At what share of Si replaced by Ga does the lattice parameter a of Si2GeSn (P3m1) come to 4.109 Å within 0.002 Å? I determined this with MACE-MPA-0 calculations in MACE 0.3.16. The available runs cover 0, 5.56, 12.5 and 25 % and nothing in between.

At 5.56 % the result is 4.081 Å. The result lies below the target. I do not yet know which way to go, so I try 12.5 %, which gives 4.088 Å. Since the last step fell short, I continue to 25 % and get 4.108 Å. This lies close enough to the target of 4.109 Å, and I stopped after three runs.

Below is the full set of runs mentioned above, from first to last.

| share replaced (%) | a (Å) |
|---|---|
| 5.56 | 4.081 |
| 12.5 | 4.088 |
| 25 | 4.108 |